Screening tin-doped crystals that contain nitrogen for a given maximum gap near the Fermi level

The aim is to find, among 13 tin-doped crystals that contain nitrogen, one whose maximum gap near the Fermi level equals 1.23 eV within 0.08 eV. Candidates are calculated one at a time with PBEsol, using VASP. Values of distance to the site's neighbours for all candidates, known from earlier calculations, are collected in the table below.

```
candidate   crystal structure                                                                defect  mean distance to neighbours (Å)
Al3GaB2N6                  Cm                                            Sn-doped, cell of 36 atoms                            2.096
YScGaN3                  P3m1                                            Sn-doped, cell of 24 atoms                            2.226
Al2B3N5                    Cm                                            Sn-doped, cell of 30 atoms                            2.032
Si2CN4                   Aea2                                            Sn-doped, cell of 28 atoms                            1.880
ScAlGa2N4               P-42m                                            Sn-doped, cell of 32 atoms                            2.106
Y2ScInN4                I-4m2                                            Sn-doped, cell of 32 atoms                            2.321
ScAlGaN3                 I4mm     Sn-doped, −2% biaxial strain in the (001) plane, cell of 30 atoms                            2.185
Y2Sc2InN5                 R3m                                            Sn-doped, cell of 40 atoms                            2.266
AlN                 rock salt                                            Sn-doped, cell of 54 atoms                            2.176
Al2Ga3InN6               P3m1                                            Sn-doped, cell of 36 atoms                            2.094
ScInN2                   P3m1    Sn-doped, −1% biaxial strain in the (0001) plane, cell of 36 atoms                            2.092
Sc4AlN5                  I4/m                                            Sn-doped, cell of 30 atoms                            2.214
InAlN2                   P3m1  Sn-doped, +1.6% biaxial strain in the (0001) plane, cell of 36 atoms                            2.145
```

Among tin-doped crystals that contain nitrogen, a larger distance to the site's neighbours mostly goes with a smaller maximum gap near the Fermi level, according to earlier results. The search uses this trend.

Sn-doped ScAlGaN3 is calculated first and gives a maximum gap near the Fermi level of 0.81 eV.

This is below the target, so a crystal with a smaller distance to the site's neighbours is next: Sn-doped InAlN2, with 2.145 Å. It gives 0.68 eV.

Against the rule of thumb, Sn-doped InAlN2 leads away from the target, indicating that the distance to the site's neighbours alone does not decide the result. We continue the search. To raise the result, we select Sn-doped ScInN2, with a smaller distance to the site's neighbours of 2.092 Å. Its value is 1.24 eV.

It is the crystal that was looked for, and the search ends here.